## Setting the electron affinity of SnAsSe3 (single layer) by strain along the line at right angles to a shortest lattice vector under uniaxial stress

Which strain along the line at right angles to a shortest lattice vector under uniaxial stress gives SnAsSe3 (single layer) an electron affinity of 4.550 eV? A deviation of up to 0.004 eV is accepted. The electron affinity is calculated with PBEsol in GPAW 26.7.0. Runs are possible only at 0, +1.2, +2.4 and +4.8 %.

The first setting tried is 0 %. It yields 4.494 eV.

The result is too low, and the first run sat at the edge of the range. So only one direction is left. Running +2.4 % gives 4.551 eV. Close enough to the target of 4.550 eV. The search ends after two runs.